The search runs over 12 crystals that contain tellurium. The target band gap is 2.27 eV, within 0.09 eV. One candidate at a time gets a PBE calculation in ABINIT. All structures had already been relaxed with LDA. The values here were calculated on those structures. We do know the mean atomic mass of every candidate. The table lists it:

```
candidate    structure  mean atomic mass (u)
Cs2TeCl6         Fm-3m                  67.3
SnPbTeSe          P3m1                 133.1
K2TeCl6          Fm-3m                  46.5
Hg6TeSe3S2        P3m1                 136.0
Mg6TeSe3S2        P3m1                  47.9
Zn6TeSe3S2        P3m1                  68.4
Zn2TeSe           P3m1                  84.3
Cd2TeSe           P3m1                 107.8
GaInAg2Te4         I-4                 113.8
Tl2TeCl6         Fm-3m                  83.2
HgPbTeSe          P3m1                 153.6
CsSc3Au2Te6       C2/m                 118.9
```

Earlier results for crystals that contain tellurium show a trend. Those with a higher mean atomic mass mostly have a smaller band gap. We use this to guide the choice.

1. The first candidate is HgPbTeSe. Its band gap comes out at 0.16 eV.
2. We fell short. So we pick Zn6TeSe3S2, which has a lower mean atomic mass of 68.4 u. The result is 0.51 eV.
3. Too low. We move to K2TeCl6, whose mean atomic mass is lower at 46.5 u. That gives 2.25 eV.

That result falls inside the tolerance. The search ends here with this crystal, after three runs.